The question is at which biaxial strain in the (001) plane the band gap of Si5GeN8 (I-4) reaches 3.450 eV, within 0.008 eV. I answer it with PBE calculations in VASP. My calculations are restricted to the settings -0.8, 0, +0.8 and +1.6 %, so I cannot evaluate any value in between.

I start at 0 %. The result is 3.556 eV. Too high so far. Since a single point does not tell me the direction, I run at -0.8 % as well and obtain 3.603 eV. A straight line through the last two runs reaches the target at about +1.80 %. The nearest available setting is +1.6 %, which gives 3.448 eV. With this the target is met, and I close the search after three runs.